Which of 8 crystals that contain copper comes to an elastic constant C12 of 196.21 GPa, within 7.00 GPa, was determined through successive PBEsol calculations in VASP 6.6.1, one candidate per run. Earlier calculations give the formation energy for each candidate, as shown below.

| candidate | formation energy (eV/atom) |
|---|---|
| InNi2Cu (P4/mmm) | -0.0891 |
| CuAgPdGe (F-43m) | -0.0897 |
| NbCu2Pt (P4/mmm) | -0.0014 |
| Sr2NiCuP2 (P-6m2) | -0.8682 |
| InCd2CuS4 (I-42m) | -0.5576 |
| NiCu2Ru (I4/mmm) | 0.2890 |
| Ga3CuP2S2 (P-4m2) | -0.4965 |
| MgCuP (P4/nmm) | -0.4526 |

Among crystals that contain copper, a higher formation energy has in earlier results mostly gone with a higher elastic constant C12, which served as a guide in choosing the next candidate.

A calculation for Ga3CuP2S2, the first candidate, yields 34.52 GPa. The result lies below the target, and the search moves to a higher formation energy. For NiCu2Ru (0.2890 eV/atom) the calculation yields 197.88 GPa. This crystal is therefore the one that was sought, and the search ended there.